I wanted to find the biaxial strain in the (010) plane at which Cs3I2Br (C2/m) had a band gap of 3.654 eV, to within 0.009 eV, and ran PBEsol calculations in GPAW to find it. The set of settings open to calculation was 0, +1, +2 and +3 %, and nothing else.

I started at 0 %, which gave 3.836 eV. The result from the first run, made at an end setting, was too high. Because no setting existed past that end, the search could only continue in one direction, and +1 % gave 3.774 eV. From a linear estimate based on the last two runs, the target lay at about +2.9 %. I used +3 %, the nearest setting available, and got 3.652 eV. Since that was close enough to 3.654 eV, no further runs were needed.

All runs mentioned so far are collected below in the order they were carried out.

```json
[
  {"strain (%)": 0, "band gap (eV)": 3.836},
  {"strain (%)": 1, "band gap (eV)": 3.774},
  {"strain (%)": 3, "band gap (eV)": 3.652}
]
```